Among 11 crystals that contain sodium, one with a Young's modulus of 99 GPa, within 6 GPa, is wanted. The calculations are done with SevenNet-l3i5 in SevenNet, candidate by candidate.

From earlier calculations, the candidates have the following values of formation energy.

| candidate | structure | formation energy (eV/atom) |
|---|---|---|
| Na2TaNbO6 | C2 | -2.50 |
| NaYPb2O6 | P4/mmm | -1.44 |
| NaLaTa2O6 | P4/mmm | -2.76 |
| BaNaZrTaO6 | F-43m | -2.93 |
| NaNb2AgO6 | R3 | -2.09 |
| NaLaTi2O6 | P4/mmm | -3.04 |
| Na2TaNbO6 | Pm | -2.52 |
| NaLaHf2O6 | P4/mmm | -3.26 |
| NaLaZr2O6 | P4/mmm | -3.09 |
| Na2PbO2 | I4/mmm | -0.97 |
| NaSr2AuO4 | P4/mmm | -1.79 |

The choice of candidate is guided by earlier results for crystals that contain sodium, in which a higher formation energy mostly came with a lower Young's modulus.

The first candidate is NaLaTi2O6, with a Young's modulus of 222 GPa. Since the result is above the target, we look for a higher formation energy. NaSr2AuO4, at -1.79 eV/atom, gives 100 GPa. This result meets the tolerance, so this crystal is the one we wanted.